**Locating a required band gap among crystals that contain aluminium**

Task: search 11 crystals that contain aluminium for a band gap of 1.02 eV within 0.10 eV, running PBE+D3 in GPAW for one candidate at a time. The geometries come from an earlier relaxation with another method, PBE.

The candidates, with their known mean atomic mass:

| candidate | structure | mean atomic mass (u) |
|---|---|---|
| AlGa3In2P6 | C2 | 54.3 |
| GaAl3As4 | Pm | 56.3 |
| AlGa2SbAs2 | P3m1 | 73.0 |
| AlH3 | R-3c | 7.5 |
| Al3InAs4 | Pm | 61.9 |
| Al7As4P3 | C2 | 41.5 |
| Al4GaInAs4P2 | Pmm2 | 54.5 |
| Al2Cu | antifluorite | 39.2 |
| AlP3O9 | Cc | 20.3 |
| Al3BAs4 | Pm | 48.9 |
| AlGa2InO6 | R3 | 37.7 |

Use the trend found earlier for crystals that contain aluminium: a higher mean atomic mass mostly means a smaller band gap.

First, AlGa2SbAs2. Its band gap comes out as 0.00 eV. This is too low, so a crystal with a lower mean atomic mass comes next: Al3InAs4, with a mean atomic mass of 61.9 u. It gives 1.00 eV. This is the crystal sought, found after two runs.